# Finding a crystal with a set work function among films that contain silicon

Which of 11 films that contain silicon had a work function of 4.90 eV, within 0.04 eV? We calculated one candidate after another with PBEsol in Quantum ESPRESSO 7.5. Earlier calculations had given the mean nearest-neighbour distance for every candidate, as listed below.

```
candidate	crystal structure	film	mean nearest-neighbour distance (Å)
Co3Si2(11-20)	P-6m2	7.5 Å	2.26
NiIrSi2(100)	Pmn2_1	5.2 Å	2.29
ScVSi2Ge2(010)	Amm2	3.6 Å	2.50
Ti3Co2NiSi3(110)	Amm2	6.9 Å	2.30
Ni2Si(100)	Pnma	4.9 Å	2.28
ZrSiTe(100)	P4/nmm	3.7 Å	2.65
TiSi(100)	Cmmm	7.2 Å	2.61
CoRuSi2(110)	P4/mmm	4.1 Å	2.36
Ni2SiGe(100)	–	9 Å, Ge at the surface	2.33
TiVSi2(100)	Immm	6.8 Å	2.50
Ni2PtSi3(001)	–	8 Å, Pt at the surface	2.29
```

We relied on a trend seen earlier for films that contain silicon, where those with a larger mean nearest-neighbour distance mostly had a smaller work function.

For the first candidate, Ni2PtSi3(001), the work function came out as 4.76 eV.

To bring the value up, we picked Co3Si2(11-20), with a smaller mean nearest-neighbour distance of 2.26 Å, and obtained 5.04 eV.

The linear estimate pointed to a mean nearest-neighbour distance of about 2.27 Å. Among the remaining candidates, Ni2Si(100) was nearest with 2.28 Å, and it gave 4.88 eV.

After three runs, Ni2Si(100) gave 4.88 eV and met the target.